With PBE in VASP, the effective electron mass of 11 crystals that contain phosphorus is calculated in turn to find one within 0.02 mₑ of 0.67 mₑ. Earlier calculations supply the following values of band gap:

```
candidate         band gap (eV)
AlGa2In3P6 (Pm)           0.968
AlIn5P6 (Cm)              0.815
OsSbP (Pmn2_1)            0.348
Ga2InAsP2 (Imm2)          0.468
Ca3PF3 (Pm-3m)            2.343
K4BeP2 (R-3m)             1.129
Al5InP6 (P31m)            1.868
Ga6P5N (P31m)             0.569
Al2In3AsP4 (Cm)           1.067
ScAlP2 (P3m1)             1.649
Al5InAsP5 (R3)            1.864
```

Earlier results for crystals that contain phosphorus show that those with a larger band gap mostly have a larger effective electron mass. This guides the choice.

For Ga6P5N, the first candidate, the effective electron mass is 0.11 mₑ.

That is too low, so a crystal with a larger band gap comes next: Al5InAsP5, with 1.864 eV. It gives 0.34 mₑ.

The value is too low, so Ca3PF3 is tried next for its larger band gap of 2.343 eV. It gives 0.67 mₑ.

The search therefore ends here with the crystal sought.